The strain normal to the plane of Ba3Si6N4O9 (P3) is to be brought to -1.0 %, within 0.2 %, by choice of the biaxial strain in the (0001) plane. Runs at several settings are calculated with SevenNet-l3i5 in SevenNet. Runs can be performed at the following settings only: -3, -1.5, +1.5 and +3 %.

First, +3 % is tried. This gives -2.1 %.

Because a crystal that is stretched in a plane usually gets thinner across it, a value that is too low indicates on which side the next setting should lie. The setting +1.5 % was taken and yielded -1.1 %. This result is accepted, as it falls within the tolerance of the target. The search required two runs.